A wanted formation energy among crystals that contain tantalum

Which of 14 crystals that contain tantalum has a formation energy of −2.405 eV/atom, within 0.100 eV/atom? The formation energy is calculated with r2SCAN+D3(BJ) in the unnamed code, one candidate at a time.

From previous calculations, the mean nearest-neighbour distances of the candidates are:

```
candidate	structure	mean nearest-neighbour distance (Å)
Ca2TaTlO6	P4/mmm	2.14
Ta2NbC3	P-3m1	2.22
TaC	rock salt	2.22
TaBO4	I4_1/amd	1.56
ZrTaSn2Se8	P2/m	2.65
TiTaNb2N4	P3m1	2.17
TaVO5	P-1	1.79
HfTaSe4	P-6m2	2.64
TaAl5	R32	2.72
ScZrTaO6	P4_2nm	2.01
TaS2	P6_3/mmc	2.47
TaNbC2	P4/mmm	2.22
Hf4TiTa3Si8	Pmm2	2.61
Ta2Al5Cu	P4/mmm	2.68
```

To choose among the candidates, we use what earlier results show for crystals that contain tantalum: a larger mean nearest-neighbour distance mostly comes with a higher formation energy.

1. Candidate 1 is ScZrTaO6. The calculation gives −3.560 eV/atom.
2. The result is too low. We move to a crystal with a larger mean nearest-neighbour distance, TaS2 (2.47 Å), which gives −1.282 eV/atom.
3. That is above the target, so the next candidate has a smaller mean nearest-neighbour distance: Ca2TaTlO6, at 2.14 Å. It gives −2.406 eV/atom.

The result is within the tolerance. This is the crystal we were searching for.